### Reaching a chosen density in KScTi2O6 (I-42m) by adjusting the pressure

Using the chgnet package at the CHGNet 0.3.0 level, we search for the pressure that brings the density of KScTi2O6 (I-42m) to 4.13 g/cm³ within 0.01 g/cm³. Within this study, simulations are restricted to 0, 3, 6 and 12 GPa.

A first calculation at 0 GPa returns 4.06 g/cm³.

The value so far is too low. Since pressure raises the density, the next run uses 3 GPa and gives 4.13 g/cm³.

The result agrees with the target of 4.13 g/cm³ within the tolerance, and the search is complete.